Films with (010) faces that contain germanium: screening for a target work function

The task is to find which of 13 films with (010) faces that contain germanium has a work function of 2.9 eV, within 0.1 eV. The work function is calculated for one candidate at a time with PBE in GPAW.

For each candidate, the mean nearest-neighbour distance is available from earlier work and is summarised here.

| candidate | crystal structure | film | mean nearest-neighbour distance (Å) |
|---|---|---|---|
| ScGe(010) | Cmcm | 10.1 Å | 2.746 |
| VWSi2Ge2(010) | Cmmm | 16.1 Å | 2.586 |
| TiTaGe2(010) | Amm2 | 6.1 Å | 2.627 |
| WMoSi2Ge2(010) | Cmmm | 4.0 Å | 2.564 |
| Zr2SiGe(010) | P2_1/m | 5.8 Å | 2.598 |
| NiGe(010) | Pmmn | 6.7 Å | 2.381 |
| TiTaSiGe(010) | Cm | 5.4 Å | 2.520 |
| PtGe(010) | Pnma | 7.5 Å | 2.492 |
| PdGe(010) | Pnma | 5.4 Å | 2.491 |
| TiNbGe2(010) | Cmmm | 7.2 Å | 2.637 |
| CoNiSiGe(010) | Pmc2_1 | 17.7 Å | 2.297 |
| Ba2Ge(010) | Pnma | 8.2 Å | 3.241 |
| BaScSiGe(010) | Amm2 | 6.4 Å | 2.737 |

For films with (010) faces that contain germanium, previous results indicate that the work function is mostly smaller when the mean nearest-neighbour distance is larger. This is used to order the candidates. Starting with CoNiSiGe(010), the result was 4.3 eV. The value lies above the target. The next calculation was for BaScSiGe(010), which has a larger mean nearest-neighbour distance (2.737 Å), and the result was 3.1 eV. The straight line through the two latest results met the target at a mean nearest-neighbour distance of about 2.810 Å, and ScGe(010), at 2.746 Å, was the nearest candidate left. It gave 2.8 eV. The result matches the target of 2.9 eV, so this is the crystal that was looked for. The search took three runs.